For Rh (hcp), the volume per atom depends on the strain along [0001] under uniaxial stress. The aim is to find the setting that gives 14.210 Å³ within a tolerance of 0.006 Å³, and PBE calculations in SIESTA 5.4.2 are used for this. The settings at which a calculation may be performed are restricted to -1, -0.5, 0, +0.5 and +1 %.

The first run, at 0 %, gives 14.192 Å³. The next setting is fixed by the observation that stretching a crystal usually gives it more volume. As the present value is too low, the run is made at +1 %. It gives 14.256 Å³.

Drawing a straight line through the two most recent results places the target at about +0.28 %. The calculation is carried out at +0.5 %, the setting closest to this, giving 14.224 Å³. Between 0 % and +0.5 %, which are neighbours among the available settings, the result passes through 14.210 Å³. Neither value is within the tolerance, however. The setting +0.5 % comes closest, giving 14.224 Å³. If a straight line is drawn between the two results, the target is met at about +0.28 %.